# Finding the biaxial strain in the (001) plane that gives Pt2Si (I4/mmm) a chosen strain normal to the plane

For Pt2Si (I4/mmm), the strain normal to the plane depends on the biaxial strain in the (001) plane. The search seeks a strain normal to the plane of -0.8 %, within 0.1 %. The calculations use VASP with LDA. The possible settings are -1, -0.5, +0.5 and +1 %. Values between them were not calculated.

A first calculation at -1 % yields 1.2 %.

So far the value was too high. The search moved to +0.5 % because a crystal that is stretched in a plane usually gets thinner across it. This run gave -0.6 %.

The target is still further on. The next run is made at +1 %. It gives -1.2 %.

No available setting met the tolerance. The target of -0.8 % lies between the results for +0.5 % and +1 %, but neither is close enough. The closer result came from +0.5 %, with -0.6 %. A straight line between the two results reaches -0.8 % at about +0.67 %.

All runs are given in the following table. They appear in the order in which they were made.

\begin{tabular}{lr}
\hline
strain (\%) & normal strain (\%) \\
\hline
-1 & 1.2 \\
0.5 & -0.6 \\
1 & -1.2 \\
\hline
\end{tabular}